Which of 9 crystals with the wurtzite structure has a cohesive energy of 3.08 eV/atom, within 0.08 eV/atom? We calculate the cohesive energy for one candidate at a time. Each run uses r2SCAN in VASP 6.6.1. Structure relaxation was done separately, with HSE06.

We already have the mean atomic mass of each candidate. The table shows these values.

| candidate | mean atomic mass (u) |
|---|---|
| MgTe | 75.95 |
| ZnS | 48.72 |
| MgS | 28.18 |
| SiC | 20.05 |
| BP | 20.89 |
| ZnO | 40.69 |
| MgO | 20.15 |
| SiGe | 50.36 |
| BAs | 42.87 |

The choice is guided by earlier results for crystals with the wurtzite structure. In those, the mean atomic mass and the cohesive energy mostly move in opposite directions. A higher mean atomic mass therefore points to a lower cohesive energy.

MgS is calculated first. Its cohesive energy is 4.00 eV/atom. We are above the target. Next is BAs, with a higher mean atomic mass of 42.87 u. Its result is 4.62 eV/atom. Here the rule of thumb does not hold. The result for BAs went the wrong way. The mean atomic mass is not the only thing that counts. We try further candidates. We are above the target. Next is MgTe, with a higher mean atomic mass of 75.95 u. Its result is 3.06 eV/atom. The result is close enough to the target. This crystal is the answer.